Goal: among 10 mercury-doped crystals, a crystal with a substitution energy of 0.529 eV (within 0.100 eV). Each candidate was run singly with PBEsol in VASP. Values of change in volume per atom from earlier calculations, one per candidate:

| candidate | crystal structure | defect | change in volume (%) |
|---|---|---|---|
| CdO | rock salt | Hg-doped, cell of 32 atoms | 0.668 |
| SrAg4BiSb | R3m | Hg-doped, cell of 28 atoms | 0.644 |
| AlAgS2 | I-42d | Hg-doped, cell of 32 atoms | 1.825 |
| Al2GaAsP2 | P3m1 | Hg-doped, cell of 24 atoms | 1.328 |
| Sc5In2N7 | Immm | Hg-doped, cell of 28 atoms | 0.886 |
| Al5SbAs4 | R3m | Hg-doped, cell of 40 atoms | 0.631 |
| CdTe | zinc blende | Hg-doped, cell of 32 atoms | 0.093 |
| GaInCu2Se4 | I-4 | Hg-doped, cell of 32 atoms | 1.155 |
| NaIO2F2 | Cmcm | Hg-doped, cell of 24 atoms | 5.399 |
| MgTe | wurtzite | Hg-doped, cell of 36 atoms | 0.203 |

Among mercury-doped crystals, a larger change in volume per atom had mostly gone with a higher substitution energy in earlier results. The search was steered by this. The first crystal calculated was Hg-doped NaIO2F2, with a result of 4.636 eV. To bring the value down toward the target, a smaller change in volume per atom was tried: Hg-doped CdO, at 0.668 %, which gave 1.754 eV. The last result was above the target. Next was Hg-doped CdTe, chosen for its smaller change in volume per atom of 0.093 %, and it gave 0.493 eV. With 0.493 eV, Hg-doped CdTe was close enough to 0.529 eV. The search ended after three runs.